Task: find the pressure that brings the mean nearest-neighbour distance of Si7Ge2C5 (R3m) to 1.935 Å. The result may deviate by 0.001 Å. We compute with LDA in CP2K 2026.2. The search is limited to the settings 0, 1, 2 and 4 GPa.

The search begins at 0 GPa. This gives 1.942 Å. The value so far is too high. We know that pressure usually brings the atoms closer together. The next setting is therefore 1 GPa. It gives 1.938 Å. Draw a straight line through the last two points. It meets the target near 1.7 GPa. At 2 GPa, the closest setting, we get 1.934 Å. This is within the tolerance. The search ends.